Find, among 12 nitrogen-doped crystals that contain oxygen, one with a substitution energy of 4.881 eV within 0.100 eV. Each candidate is calculated in turn with MACE-MPA-0 in MACE.

Below, change in volume per atom for each candidate, taken from earlier calculations.

\begin{tabular}{lrrr}
\hline
candidate & crystal structure & defect & change in volume (\%) \\
\hline
LaTaO4 & Cmc2\_1 & N-doped, cell of 24 atoms & 0.3 \\
SrHfCO & R3m & N-doped, cell of 28 atoms & 0.1 \\
LaScTa2O8 & Cm & N-doped, cell of 24 atoms & 0.7 \\
La5YO9 & R3 & N-doped, cell of 30 atoms & 0.5 \\
Zn5CdO6 & P3m1 & N-doped, cell of 36 atoms & -0.3 \\
GeO2 & P4\_2/mnm & N-doped, cell of 24 atoms & 0.6 \\
HfO2 & P4\_2/mnm & N-doped, cell of 24 atoms & 0.3 \\
BaSrNb2O6 & Fm-3m & N-doped, cell of 30 atoms & -0.1 \\
Mg3TeO6 & R-3 & N-doped, cell of 40 atoms & 1.0 \\
BaTiO3 & Cmm2 & N-doped, +2.4\% biaxial strain in the (110) plane, cell of 30 atoms & 0.3 \\
InCu3O2 & R-3m & N-doped, cell of 24 atoms & -1.9 \\
RbTlO & P4/nmm & N-doped, cell of 24 atoms & 3.3 \\
\hline
\end{tabular}

Earlier results for nitrogen-doped crystals that contain oxygen show change in volume per atom and substitution energy mostly rising together: a larger change in volume per atom, a higher substitution energy. The next candidate is chosen accordingly. The search begins with N-doped Zn5CdO6, giving 3.932 eV. Since the value is too low, N-doped Mg3TeO6 follows, its change in volume per atom being larger at 1.0 %. It yields 5.176 eV. The last two results, on a straight line, meet the target at a change in volume per atom of about 0.7 %. Nearest among those left: N-doped LaScTa2O8, 0.7 %, giving 4.480 eV. The results so far and the rule guiding the search place the change in volume per atom of the wanted crystal between 0.7 % and 1.0 %. No untried candidate lies in this range, so the search ends without a match. The closest result was that of N-doped Mg3TeO6, at 5.176 eV.